**The pressure at which AlB3N4 (Imm2) attains a given density**

The pressure is sought at which AlB3N4 (Imm2) has a density of 2.320 g/cm³, within 0.010 g/cm³, using calculations with r2SCAN+D3(BJ) in VASP. Calculations are available only at 0, 1, 2 and 4 GPa.

Starting at 1 GPa, the result is 2.394 g/cm³.

The result is too high, and because pressure raises the density, the search moves to 0 GPa, where the value is 2.326 g/cm³. The result meets the target of 2.320 g/cm³ within the tolerance, so the search stops here.